Goal: the pressure at which the product of resistivity and mean free path of W (bcc) reaches 8.716 ×10⁻¹⁶ Ω m², within 0.010 ×10⁻¹⁶ Ω m². Calculations use r2SCAN in the unnamed plane-wave code. The choice is limited to 0, 2, 4 and 6 GPa. Runs at other settings are not possible.

First setting 0 GPa. The value comes out as 8.902 ×10⁻¹⁶ Ω m².

Run one was at an extreme setting. The value was above the target. Only one direction is left to search. 4 GPa was tried next. Result: 8.716 ×10⁻¹⁶ Ω m². The target was 8.716 ×10⁻¹⁶ Ω m². This result is within the tolerance. No further runs are needed.